**Choosing strain along [001] under uniaxial stress to set the volume per atom of MgO (rock salt)**

The aim is to find the strain along [001] under uniaxial stress at which MgO (rock salt) has a volume per atom of 9.53 Å³, to within 0.01 Å³. I use PBE+rVV10L in VASP 6.6.1. Available settings: -1, 0, +1 and +2 %. Calculations at other settings are not possible.

My first run is at 0 %. It gives 9.48 Å³. My current result is too low, and stretching a crystal usually gives it more volume. I therefore chose +2 % and obtained 9.59 Å³. Drawing a straight line through the last two results puts the target near +0.9 %. At +1 %, the nearest setting, I obtain 9.53 Å³. It matches the target of 9.53 Å³ within the tolerance. Search complete.